Which of 11 crystals of space group P4/mmm that contain oxygen has a transverse speed of sound of 3.122 km/s, within 0.070 km/s? We calculate the transverse speed of sound for one candidate at a time, with SevenNet-0 in SevenNet 0.13.0. The mean atomic mass of every candidate is already known:

| candidate | mean atomic mass (u) |
|---|---|
| TiPbSeO2 | 73 |
| Sr3Hf2NbO9 | 57 |
| CaZrAl2O6 | 28 |
| Ba2Sn3PbO9 | 65 |
| SrZrAl2O6 | 33 |
| MgZrAl2O6 | 27 |
| LaGa2BiO6 | 58 |
| BaZrAl2O6 | 38 |
| Sr3HfSn2O9 | 55 |
| Ca6GeSnO2 | 46 |
| Ca2TaSnO6 | 48 |

Earlier results show a rule for crystals of space group P4/mmm that contain oxygen: if the mean atomic mass is higher, the transverse speed of sound is mostly lower. The choice follows this rule.

The calculation for SrZrAl2O6, the first candidate, gives 4.551 km/s. This lies above the target. A crystal with a higher mean atomic mass comes next, namely LaGa2BiO6 (58 u), and the result is 3.161 km/s. This is the crystal we were looking for.